To answer at which share of La replaced by Sc the mean nearest-neighbour distance of LaLuS3 (Pnma) reaches 2.6267 Å within 0.0040 Å, runs with PBEsol in GPAW are carried out. Within this work, runs are possible at 0, 25, 50, 75 and 100 % and at no other settings.

First, 0 % is tried, giving 2.6599 Å. A value that is too high at an end of the range leaves just one direction to go. So the search moves to 25 %. This run gives 2.6361 Å. Although the last step moved toward the target, it fell short, and 50 % is tried next, giving 2.6148 Å. Between the neighbouring settings 25 % and 50 %, the results bracket the target of 2.6267 Å without either falling inside the tolerance. The search therefore finds no suitable setting. Closest is 25 %, which gives 2.6361 Å, and a straight line between the two results meets the target at about 36 %.